# A wanted density among crystals of space group R-3m

Target: a density of 6.22 g/cm³, within 0.20 g/cm³. Candidates: 12 crystals of space group R-3m. I calculate them one by one with LDA, in VASP 6.6.1. I already have the mean atomic mass for each candidate. It is listed here:

```
candidate  mean atomic mass (u)
Ti3N2                      34.3
RbScO2                     40.6
Cu2ICl                     72.4
Zr2Ru3N5                   55.6
Sn2AsI                    109.8
InBi                      161.9
CoNi3Si8                   38.3
TaC                        96.5
ScAl2GaN4                  28.1
BP                         20.9
Ti2CN                      30.4
SrAg4P2                    83.0
```

Previous results for crystals of space group R-3m link mean atomic mass and density. Those with a higher mean atomic mass mostly have a higher density, and I choose on that basis.

1. I begin with InBi and get a density of 9.70 g/cm³.
2. That is above the target. Next is Sn2AsI, with a lower mean atomic mass of 109.8 u. Result: 6.32 g/cm³.

This crystal fits, which ends the search.